**Matching a target density in NbWO4 (Cmmm) through the biaxial strain in the (001) plane**

Using PBE in CP2K, I searched for the biaxial strain in the (001) plane at which NbWO4 (Cmmm) has a density of 7.78 g/cm³, within 0.02 g/cm³. Keep in mind that calculations could only be done for 0, +1, +2 and +3 %.

Starting at +1 %, the result is 8.01 g/cm³. So far the result is too high, and stretching a crystal usually lowers its density. That points to +3 %, and running it gave 7.79 g/cm³. That is within tolerance of the target, so the search stops here.